# The biaxial strain in the (0001) plane that gives VSeS (P-6m2) a chosen maximum atomic spin moment

At which biaxial strain in the (0001) plane does the maximum atomic spin moment of VSeS (P-6m2) come to 0.683 μB, within 0.010 μB? Calculations with PBE in Quantum ESPRESSO 7.5 answer this. The calculations use crystal structures relaxed beforehand with another method, PBE+D3(BJ). Only the settings -2, -1, 0, +1 and +2 % are available for this search.

The search begins at 0 %, which yields 0.629 μB. The value is too low, and a single run gives no direction, so the next run uses -2 %. It yields 0.501 μB. A linear estimate from the last two runs puts the target near +0.8 %. The run at +1 %, the closest setting available, gives 0.683 μB. This meets the target of 0.683 μB within the tolerance, so no further run follows.

The table below lists every run described above, in the order of execution.

```
strain (%)	max. spin moment of an atom (μB)
0	0.629
-2	0.501
1	0.683
```